I went looking among 8 crystals of space group C2/m for one with an effective electron mass of 0.148 mₑ (tolerance 0.030 mₑ), running the unnamed code with r2SCAN+D4 on one candidate after another. Here is the band gap for each candidate, taken from earlier calculations:

```
candidate     band gap (eV)
AlCl3                 5.861
MgZn4O5               2.138
Ba2Cu2O3              2.192
Zn2AlGa2InO8          2.966
Na2Al3AgO6            2.858
Bi8TeSe3O8            0.634
Al2Ga2SiO8            4.512
Bi8Te3SeO8            0.319
```

From what we already know about crystals of space group C2/m, a larger effective electron mass usually comes with a larger band gap. That guided the next pick.

The first candidate was MgZn4O5. Its effective electron mass is 0.249 mₑ. That was too high. I tried Bi8TeSe3O8 next, with a band gap of 0.634 eV, which is smaller, and found 0.176 mₑ. That makes this the crystal I was after, matching 0.148 mₑ closely enough.